At which share of Pd replaced by Ni does the density of states near the Fermi level of Pd2Ge (P-62m) reach 0.506 states/eV per atom, within 0.007 states/eV per atom? Calculations with SOGGA in VASP are used to find out. No setting other than 0, 33.3, 50, 83.3 and 100 % is available for a run.

Run one is made at 50 % and gives 0.476 states/eV per atom. This is too low, and one run does not show which direction to take. A second run at 83.3 % gives 0.487 states/eV per atom. The target has not yet been reached in this direction, so 100 %, further along, is tried next and gives 0.504 states/eV per atom. With the target at 0.506 states/eV per atom, the result falls within the tolerance. The search therefore stops.

All runs are collected in the following table, in chronological order.

| share replaced (%) | DOS within 0.4 eV of the Fermi level (states/eV per atom) |
|---|---|
| 50 | 0.476 |
| 83.3 | 0.487 |
| 100 | 0.504 |